At which pressure does SrBi2O6 (P-31m) have a density of 7.712 g/cm³, within 0.050 g/cm³? We answer this question with PBEsol calculations in the unnamed plane-wave code. The calculations are possible at 0, 3, 6, 9 and 12 GPa and at no other setting.

At 0 GPa, our first run yields 6.957 g/cm³. The current value is too low, and pressure raises the density. The next setting is therefore 3 GPa. It returns 7.233 g/cm³. A linear estimate from the last two points puts the target at about 8.2 GPa. The closest setting available is 9 GPa, and it yields 7.704 g/cm³. The run at 9 GPa gives 7.704 g/cm³ and so meets the target. In all, we make three runs.

To keep track of the steps, the table below sets out every run in the order in which it happens.

| pressure (GPa) | density (g/cm³) |
|---|---|
| 0 | 6.957 |
| 3 | 7.233 |
| 9 | 7.704 |